Calculations with PBE+D3 in Quantum ESPRESSO 7.5 are used to find at which pressure the volume per atom of SrTe (rock salt) comes to 33.5 Å³, within 0.2 Å³. Runs could be performed at 0, 1, 2 and 4 GPa and at no other settings.

At 0 GPa, the first run yields 36.8 Å³.

Here the value was too high, and pressure lowers the volume per atom. The next setting chosen on that basis was 1 GPa, giving 35.8 Å³.

A straight line through the last two runs reaches the target at about 3.3 GPa. The nearest available setting is 4 GPa, which gives 33.5 Å³.

Since this is within the tolerance of the target value, the search was complete after three runs.